# PbS (rock salt): setting the strain normal to the plane by adjusting the biaxial strain in the (001) plane

You wanted to know what biaxial strain in the (001) plane brings the strain normal to the plane of PbS (rock salt) to -0.168 %, give or take 0.040 %. I ran PBE calculations in GPAW to find out. The calculations can only be run at -1.5, -0.75, +0.75 and +1.5 %.

At +1.5 %, the starting point, the result was -0.390 %. Because a crystal that is stretched in a plane usually gets thinner across it, a value that is too low tells you which side of the range to search. I therefore went to +0.75 % and got -0.195 %. That falls within the tolerance, so no further runs were needed.